Among 10 crystals of space group Cmcm, one with a formation energy of -2.159 eV/atom, within 0.100 eV/atom, is sought. Candidates are calculated one at a time with PBEsol in SIESTA. The known mean atomic masses of the candidates are listed below.

| candidate | mean atomic mass (u) |
|---|---|
| CaAgPO4 | 35 |
| Ti3O5 | 28 |
| NaAuO2 | 63 |
| BaSi | 83 |
| Sc2SnO5 | 36 |
| ZrAg | 100 |
| Ta3Ru | 161 |
| MgAgPO4 | 32 |
| Na2PdAs2 | 60 |
| SrAgPO4 | 41 |

For crystals of space group Cmcm, earlier results show that the formation energy is mostly higher when the mean atomic mass is higher, so the next candidate is chosen with that in mind.

1. Sc2SnO5 comes first. Its formation energy is -3.018 eV/atom.
2. The result is too low. Next is NaAuO2, whose mean atomic mass is higher at 63 u, and it gives -0.754 eV/atom.
3. Linear estimate from the last two results: a mean atomic mass of about 46 u. The closest remaining candidate is SrAgPO4, at 41 u, giving -2.203 eV/atom.

This crystal meets the target within the tolerance, which ends the search.